Out of 11 crystals of three elements, I looked for one with a volume per atom of 24.66 Å³, within 0.70 Å³. Each candidate was calculated in turn using r2SCAN in VASP.

The following table lists the known mean atomic mass of each candidate.

```
candidate           mean atomic mass (u)
BeSiN2 (Pmn2_1)                       16
Pb6SeS5 (P2/m)                       124
Hg2SeS (P-4m2)                       128
BiTeF (P6_3mc)                       119
Fe3Co2Ni (P4/mmm)                     57
AuPdBi8 (C222)                       198
HfTiN2 (P4/mmm)                       64
Sn2SeS3 (R-3m)                        69
MgCdO2 (R3m)                          42
TaVN2 (Imm2)                          65
Sc2GaN3 (P6_3/mmc)                    34
```

For crystals of three elements, earlier results suggest that a higher mean atomic mass usually goes with a larger volume per atom. This trend helped to decide which candidate to try next.

For the first candidate, Hg2SeS, the volume per atom is 27.89 Å³. Since the result is too high, I moved to BiTeF, whose mean atomic mass is lower at 119 u, and this gives 27.80 Å³. As this is too high, a crystal with a lower mean atomic mass was needed, and Sn2SeS3, at 69 u, gives 24.53 Å³. This is within the tolerance, so this crystal is the one that was being looked for.